Goal: find the biaxial strain in the (11-20) plane at which CoNiSi4 (R-3m) has a volume per atom of 12.743 Å³ (±0.020 Å³). All runs used PBE in VASP 6.6.1. Runs are only available at -2.4, -1.6, -0.8 and 0 %.

A first run at -0.8 % gives 12.876 Å³.
The value is too high, and since stretching a crystal usually gives it more volume, the next run uses -1.6 %. It gives 12.745 Å³.
Close enough to 12.743 Å³, so that ends the search after two runs.